The task is to find, among 12 crystals of four elements, one with a volume per atom of 10.279 Å³, give or take 0.600 Å³. Candidates are calculated one by one with HISS in the unnamed code. The table below gives the mean atomic mass, already known, for each of the candidates.

| candidate | mean atomic mass (u) |
|---|---|
| AlB3As2P2 (Fmm2) | 34 |
| In2Au2SnSb (P-4m2) | 144 |
| ZnInPTe (R3m) | 85 |
| FeCoRuGe (F-43m) | 72 |
| Ti2SiGeO8 (I-4m2) | 27 |
| Sr2NiCuSb2 (P-6m2) | 90 |
| Li2Al2SeS3 (C2) | 30 |
| TiNb2CN2 (I4/mmm) | 46 |
| MgAg2SiSe4 (I-42m) | 73 |
| Sc2Al4FeGe2 (I4/mmm) | 44 |
| Ti2VMoN2 (Imm2) | 45 |
| FeCoRuGe (P3m1) | 72 |

Earlier results for crystals of four elements show that those with a higher mean atomic mass mostly have a larger volume per atom as well, which helps to guide the choice.

The first candidate is FeCoRuGe (P3m1), with a volume per atom of 12.450 Å³.

Since the value is above the target, a crystal with a lower mean atomic mass comes next. TiNb2CN2, whose mean atomic mass is 46 u, yields 10.353 Å³.

With that result, the search has found its crystal, after two runs.